# Searching crystals that contain rhenium for a target density

Which of 10 crystals that contain rhenium reaches a density of 6.8 g/cm³, within 0.4 g/cm³? We answer by computing candidates in turn with SevenNet-0 in SevenNet. Each candidate is listed with its known mean atomic mass.

| candidate | mean atomic mass (u) |
|---|---|
| RbReO4 (I4_1/a) | 55.9 |
| ReO3 (ReO3 type) | 58.6 |
| NbRe2Mo (C2/m) | 140.3 |
| K2ReI4Cl2 (I4/mmm) | 93.7 |
| Re2MoO9 (Cmmm) | 51.0 |
| HfTaRe (Imma) | 181.9 |
| PtReSb (half-Heusler) | 167.7 |
| SrCaRe2Bi4 (P4mm) | 167.0 |
| Re2WMoO12 (P4mm) | 52.8 |
| Re2MoTeO12 (P4mm) | 49.2 |

In earlier results for crystals that contain rhenium, a higher mean atomic mass usually accompanies a higher density. Candidates are chosen with this in mind.

We start with Re2MoO9, which gives 5.6 g/cm³.

This falls short of the target. The next candidate has a higher mean atomic mass. We choose ReO3, with 58.6 u, which yields 7.1 g/cm³.

The target, 6.8 g/cm³, is thus met by this crystal. In total the search took two runs.